This search goes through 9 films with (001) faces until one reaches an ionisation energy of 5.7 eV within 0.1 eV. Calculations use HSEsol in VASP, one candidate at a time. All calculations start from structures relaxed with r2SCAN. Earlier calculations give the following values of band gap for the candidates.

```
candidate    crystal structure    film  band gap (eV)
YbS(001)             rock salt  11.3 Å            2.9
Ta2O5(001)                C2/c   8.0 Å            4.4
BeO(001)              P4_2/mnm   8.1 Å            7.0
TiO2(001)                 Pnma  13.6 Å            4.1
YWN3(001)                 C2/c  11.6 Å            2.6
CaTiO3(001)               Pnma   5.3 Å            4.5
MgTe(001)            rock salt  17.9 Å            1.2
MgZnO2(001)           I4_1/amd   6.4 Å            2.8
ScGaO3(001)               Pnma  10.0 Å            4.4
```

The choice of candidate follows a trend seen in earlier results for films with (001) faces: a larger band gap mostly comes with a higher ionisation energy. Starting with CaTiO3(001), we obtain an ionisation energy of 7.0 eV. That is too high, so a crystal with a smaller band gap comes next: YbS(001), with a band gap of 2.9 eV. It gives 5.7 eV. This crystal matches the target of 5.7 eV, and the search ends after two runs.